For Ga (R-3m), we look for the biaxial strain in the (0001) plane at which the mean nearest-neighbour distance equals 2.5152 Å within 0.0010 Å. Each run uses PBEsol in GPAW. We can run the calculation only at -2.25, -1.5, -0.75 and 0 %.

A first calculation at 0 % returns 2.5347 Å. So far the value is too high. Given that stretching a crystal usually moves its atoms apart, the search turns to −0.75 %, where the calculation yields 2.5282 Å. Drawing a straight line through the last two results, we expect the target at about −2.25 %. The nearest setting we can use is −2.25 %, which yields 2.5156 Å. The result is close enough to the target of 2.5152 Å, so no further run is needed.